The task was to determine the biaxial strain in the (001) plane that brings the strain normal to the plane of Mg3BN3 (P4/mmm) to 0.843 % within 0.080 %. I used PBEsol in SIESTA 5.4.2 for this. As it stands, we can compute results at -2, -1, +1 and +2 % and at no other settings.

A first run at +2 % gave a value of -0.747 %.
It is known that a crystal that is stretched in a plane usually gets thinner across it. As the value was too low, the next run used -1 %, and the result was 0.405 %.
A linear estimate based on the last two runs gives about -2.1 %, so I took the nearest available setting, -2 %. It gave 0.803 %.
With this result the target is met within the tolerance, after three runs.